**Ge2Pb2Te3Se3 (Cm): solving for the share of Se replaced by S that yields a given density**

At what share of Se replaced by S does Ge2Pb2Te3Se3 (Cm) reach a density of 6.93 g/cm³, to within 0.01 g/cm³? To find out, we run LDA calculations in the unnamed code at several settings. You can choose from 0, 33.3, 66.7 and 100 %. Other settings cannot be run.

The first run, at 100 %, gives 6.90 g/cm³. With the first run at the end of the range already too low, every remaining candidate lies on one side. The workflow picks 33.3 % and obtains 7.28 g/cm³.

The results at 33.3 % and 100 % lie on either side of the target. A run at 66.7 %, between them, gives 6.93 g/cm³. Since the value is within the tolerance, the workflow stops at this point.